# In4SbP3 (P-43m): the share of P replaced by As required for a specified formation energy

The aim was to find the share of P replaced by As at which the formation energy of In4SbP3 (P-43m) reached -0.3057 eV/atom within 0.0020 eV/atom. This was determined from r2SCAN calculations in VASP 6.6.1. The grid of settings comprised 0, 33.3, 66.7 and 100 % only.

The first run, at 66.7 %, gave -0.3190 eV/atom.

A second run was needed to determine the direction, because the value was too low. At 0 % it gave -0.2933 eV/atom.

A straight line through the last two runs reached the target at about 32 %. The nearest available setting was 33.3 %, which gave -0.3050 eV/atom.

The value was within the tolerance, and the search was complete after three runs.